**Pressure needed for a given Young's modulus in ZrH2 (I4/mmm)**

At which pressure does the Young's modulus of ZrH2 (I4/mmm) reach 98.17 GPa, within 3.00 GPa? Calculations with PET-OMAD-S in UPET answer this. Runs are possible only at 0, 5, 10 and 15 GPa.

At 0 GPa, the first run yields 64.29 GPa. The first run at an extreme setting gave a value that was too low. This leaves settings on one side only. We therefore try 10 GPa. The result is 99.68 GPa. The tolerance is met, so the search ends. It took two runs in total. An interpolation between the runs puts exactly 98.17 GPa at roughly 9.57 GPa.